### Candidates with a given effective electron mass from crystals of space group Amm2

For 15 crystals of space group Amm2, the question is which one has an effective electron mass of 0.42 mₑ, give or take 0.06 mₑ. The effective electron mass of each candidate is calculated in turn with r2SCAN in GPAW.

Listed below is the minimum direct gap of the candidates, as found in earlier calculations.

```
candidate,minimum direct gap (eV)
PbZrO3,3.323
ZnCdSn4O10,1.511
Y2AlIn3N6,1.159
ZrTiPb2O6,3.115
VIn2PO8,3.740
SnAs2H5CI3,1.485
Be3CdSeS3,2.272
CaHf2SnO6,3.692
BaSrTi2O6,2.654
Zr3SiO8,4.116
KLaZr2O6,4.027
Zn3CdSeS3,1.592
MgCd3O4,0.699
KScTi2O6,3.411
KScZr2O6,4.188
```

Earlier results for crystals of space group Amm2 show that those with a larger minimum direct gap mostly have a larger effective electron mass. This guides the choice of candidates.

A first calculation for CaHf2SnO6 yields an effective electron mass of 0.86 mₑ. Too high. The search turns to BaSrTi2O6, whose minimum direct gap of 2.654 eV is smaller, and finds 0.70 mₑ. Drawing a straight line through the last two points, the target lies near a minimum direct gap of 0.837 eV. The closest candidate left is MgCd3O4, at 0.699 eV, with a result of 0.18 mₑ. A straight line through the last two results puts the target at a minimum direct gap of about 1.601 eV. Of the remaining candidates, Zn3CdSeS3 comes nearest (1.592 eV), and it gives 0.17 mₑ. This does not fit the rule of thumb: the result for Zn3CdSeS3 is further from the target, showing that minimum direct gap alone does not settle it. The search continues. With the result too low, Be3CdSeS3 follows, having a larger minimum direct gap of 2.272 eV. It gives 0.40 mₑ. With this result, the search has found its crystal.